# Tuning the minimum direct gap of HfTiO4 (Cmmm) by changing the biaxial strain in the (001) plane

The task: find the biaxial strain in the (001) plane at which HfTiO4 (Cmmm) has a minimum direct gap of 2.20 eV, give or take 0.01 eV. Calculations with LDA, run in VASP 6.6.1, will answer it. Keep in mind that runs can only be done at the following settings: -1.6, -0.8, 0, +0.8 and +1.6 %.

At 0 %, the first run comes out at 2.22 eV. That is too high. With only one run, we do not yet know which way to go, so a second run is made at +0.8 %. It gives 2.20 eV. That is within the tolerance of the target, so the search is finished.